WMoS4 (P-6m2): adjusting biaxial strain in the (0001) plane to obtain a required mean nearest-neighbour distance

At which biaxial strain in the (0001) plane does the mean nearest-neighbour distance of WMoS4 (P-6m2) reach 2.409 Å, within 0.001 Å? This is determined here through PBE+D3(BJ) calculations in VASP. Results can be obtained at -2, -1, 0, +1 and +2 %. Intermediate or additional settings are not available.

Starting at 0 %, the value obtained is 2.403 Å. At this stage the result is too low. It is known that stretching a crystal usually moves its atoms apart. The search therefore moves to +2 %, where the value is 2.417 Å.

A straight line through the last two runs reaches the target at about +0.9 %. The nearest available setting, +1 %, gives 2.410 Å. This lies within the tolerance, and the search ends here.